Target: a maximum zone-centre phonon frequency without LO shift of 534.13 cm⁻¹ for MgZnO2 (P3m1), within 3.00 cm⁻¹. The setting to vary is the pressure. All runs use PBEsol in VASP. Settings are fixed in advance. They are 0, 2.5, 5 and 10 GPa, and runs are possible at these only.

The search starts at 5 GPa. The result is 570.56 cm⁻¹. That is too high. The direction is not yet known. A second run goes at 10 GPa. It gives 603.88 cm⁻¹. The last two runs define a straight line. It meets the target near -0.5 GPa. The run is made at 0 GPa, the nearest setting, and gives 535.55 cm⁻¹. This lies within the tolerance. The search took three runs.